**Tuning the minimum direct gap of K2BiSbF12 (Cmmm) by strain along [100] under uniaxial stress**

For K2BiSbF12 (Cmmm), we look for the strain along [100] under uniaxial stress that gives a minimum direct gap of 3.405 eV within 0.007 eV, using PBEsol calculations in GPAW. The setup permits runs at -1.5, 0, +1.5 and +3 %. No intermediate or further settings enter the calculation.

We begin with a run at +1.5 %. It gives 3.389 eV.

The result falls short of the target. We test +3 % to learn which way the value moves and get 3.409 eV.

The result meets the target of 3.405 eV within the tolerance, so the search stops here.